Films that contain titanium: selection by electron affinity

This entry seeks a crystal with an electron affinity of 4.49 eV, within 0.10 eV, among 8 films that contain titanium. Each candidate is calculated in turn with PBEsol+U, using SIESTA. The geometries were taken from an earlier relaxation with PBEsol. The following table gives, for each candidate, the band gap as found in earlier calculations.

```json
[
  {"candidate": "TiGe2O6(001)", "crystal structure": "C2", "film": "17.3 Å", "band gap (eV)": 3.880},
  {"candidate": "MgTi2O5(001)", "crystal structure": "Cmcm", "film": "5.0 Å", "band gap (eV)": 3.212},
  {"candidate": "TiO2(110)", "crystal structure": "P4_2/mnm", "film": "9.7 Å", "band gap (eV)": 1.664},
  {"candidate": "TiSiO4(100)", "crystal structure": "Cmmm", "film": "12.5 Å", "band gap (eV)": 1.601},
  {"candidate": "HfTiO4(100)", "crystal structure": "Pmn2_1", "film": "5.8 Å", "band gap (eV)": 4.406},
  {"candidate": "TiSnO4(100)", "crystal structure": "Pmn2_1", "film": "7.7 Å", "band gap (eV)": 1.432},
  {"candidate": "ZrTiO4(010)", "crystal structure": "P2/c", "film": "15.4 Å", "band gap (eV)": 3.356},
  {"candidate": "BaSrTiSnO6(100)", "crystal structure": "I-4", "film": "11.3 Å", "band gap (eV)": 2.448}
]
```

In earlier results for films that contain titanium, those with a larger band gap have mostly shown a smaller electron affinity. The search makes use of this.

For TiGe2O6(001), the first candidate, the electron affinity comes out at 4.16 eV. The value lies below the target, so ZrTiO4(010), whose band gap of 3.356 eV is smaller, is calculated next, giving 4.45 eV. The result falls within the tolerance of the target, so this is the crystal being sought.